Here the task is to find which share of Ni replaced by Pt gives YNiSb (half-Heusler) a lattice parameter a of 6.3009 Å, within 0.0100 Å, and r2SCAN+rVV10 calculations in the unnamed plane-wave code do the work. Now, runs can be done at 0, 25, 50, 75 and 100 %, but not at any other setting.

The first run is at 25 %, and it comes out at 6.3772 Å.

Too high, but one run alone doesn't show the direction, so we try 50 % next and get 6.4418 Å.

We stepped the wrong way there. Going to 0 %, on the opposite side, gives 6.3062 Å.

That result is within the tolerance, and the search ends.